**Which of the crystals of space group Pm has the minimum direct gap we want**

Here is how I searched the 13 crystals of space group Pm for one with a minimum direct gap of 1.244 eV, to within 0.100 eV. Each minimum direct gap was calculated separately with HSE06 in the unnamed code. For the structures, I took the ones previously relaxed with PBEsol. For every candidate the mean atomic mass was already available, as the table below shows.

```json
[
  {"candidate": "WSnO5", "mean atomic mass (u)": 54.65},
  {"candidate": "Bi4Te3Se3", "mean atomic mass (u)": 145.56},
  {"candidate": "Al5In3N8", "mean atomic mass (u)": 36.96},
  {"candidate": "WSiO5", "mean atomic mass (u)": 41.70},
  {"candidate": "Li2SeC2SN2", "mean atomic mass (u)": 22.12},
  {"candidate": "Mg3CdO4", "mean atomic mass (u)": 31.17},
  {"candidate": "Al6Sb3As2P", "mean atomic mass (u)": 59.00},
  {"candidate": "Ta3VO10", "mean atomic mass (u)": 53.84},
  {"candidate": "HfSi4PbN8", "mean atomic mass (u)": 43.58},
  {"candidate": "Ta3Al3N8", "mean atomic mass (u)": 52.56},
  {"candidate": "ZrHf2TiO8", "mean atomic mass (u)": 52.01},
  {"candidate": "CrAg6GeS8", "mean atomic mass (u)": 64.27},
  {"candidate": "ZrSn2N4", "mean atomic mass (u)": 54.95}
]
```

Earlier results for crystals of space group Pm show that those with a higher mean atomic mass mostly have a smaller minimum direct gap, and I used this to guide the choice.

The search began with ZrHf2TiO8, at 4.710 eV. This was too high, which called for a higher mean atomic mass. I chose Bi4Te3Se3 at 145.56 u, and the result was 1.201 eV. That makes this crystal the one being looked for, and the search stops here.